**The strain along [11-20] under uniaxial stress that gives Ta2WB6 (R-3m) a chosen mean nearest-neighbour distance**

This entry finds the strain along [11-20] under uniaxial stress at which the mean nearest-neighbour distance of Ta2WB6 (R-3m) reaches 1.9790 Å, within 0.0010 Å. Calculations with PET-OMat-S in UPET supply each value. Runs are possible at -2, -1, 0, +1 and +2 % only.

Starting at 0 %, the calculation gives 1.9874 Å. So far the result is too high, and stretching a crystal usually moves its atoms apart. The next run therefore uses -1 % and yields 1.9790 Å. This result is close enough to 1.9790 Å, and the search ends after two runs.